We search 10 crystals that contain oxygen for a volume per atom of 9.97 Å³ within 0.40 Å³, running PBEsol in the unnamed plane-wave code for one candidate after another. For all candidates, the mean atomic mass is known in advance:

```
candidate	mean atomic mass (u)
Ru2SnPbO6 (P4/mmm)	62
SrLaNb2O6 (I-42m)	51
LaCrSbO (P4/nmm)	82
BaMgTi2O6 (R3m)	35
ZrTiPb2O6 (Fm-3m)	65
Al2O3 (P-4m2)	20
Sr2Sb2S3O2 (C2/m)	61
MgZn2O3 (I-4m2)	34
In2CuSnO6 (P-6m2)	51
Li2MnO2 (Immm)	20
```

For crystals that contain oxygen, earlier results link a higher mean atomic mass to a larger volume per atom in most cases. This trend guides which candidate is tried next.

We start with Sr2Sb2S3O2. Its volume per atom comes out as 21.28 Å³.

Since the value is too high, we choose Al2O3, whose mean atomic mass is lower at 20 u. The result is 10.22 Å³.

With this result, the sought crystal is found and the search is complete.